# Searching crystals of three elements for a wanted formation energy

Here we ask which of 13 crystals of three elements comes within 0.0800 eV/atom of a formation energy of −1.9096 eV/atom. Calculations with vdW-DF2 in SIESTA 5.4.2 are run for one candidate after another. Earlier calculations give us a starting point: the mean nearest-neighbour distance of each candidate, shown in the table below.

| candidate | structure | mean nearest-neighbour distance (Å) |
|---|---|---|
| Ti2GeO6 | C2 | 1.8190 |
| K5NaSe3 | P-62m | 3.1231 |
| CaWS4 | I4_1/a | 2.3704 |
| Ta2Zn2O7 | C2/m | 1.9135 |
| HfTaC2 | R-3m | 2.3072 |
| ZrTaC2 | R-3m | 2.3161 |
| Ta3RhO8 | P2/m | 1.9942 |
| CaLiY6 | P-6m2 | 3.5647 |
| Ti3VB4 | Pm | 2.0884 |
| TiPbCl6 | R3 | 2.4707 |
| ScAlO3 | R3m | 1.9588 |
| Hf2In2O7 | C2/m | 2.0308 |
| MgCN2 | R-3m | 1.5052 |

For crystals of three elements, earlier results point to a simple trend: the mean nearest-neighbour distance and the formation energy tend to rise together, so a larger mean nearest-neighbour distance mostly means a higher formation energy. That trend guides our choice. We begin with ScAlO3, which gives −3.6764 eV/atom. That is too low, so next we take a crystal with a larger mean nearest-neighbour distance: K5NaSe3, whose mean nearest-neighbour distance is 3.1231 Å. It gives −1.1734 eV/atom. The result is above the target. We therefore move to a smaller mean nearest-neighbour distance and try TiPbCl6 (2.4707 Å), which gives −1.8729 eV/atom. So this crystal is the one we were searching for, and we can stop here.